The aim here is to find the pressure at which the volume per atom of MnCo2 (CdI2 type) reaches 9.726 Å³, to within 0.010 Å³. This was done with calculations using LDA in VASP. Because the available runs cover just 0, 2.5, 5 and 7.5 GPa, the question can only be answered to the resolution of these settings.

A first run was made at 7.5 GPa, and the result is 9.513 Å³.

It is known that pressure lowers the volume per atom. As the result up to this point was too low, this pointed towards 5 GPa, which gave 9.582 Å³.

A linear estimate based on the last two runs gives about -0.2 GPa. The nearest available setting is 0 GPa, and there the result is 9.727 Å³.

As this falls within the tolerance, no further runs were needed.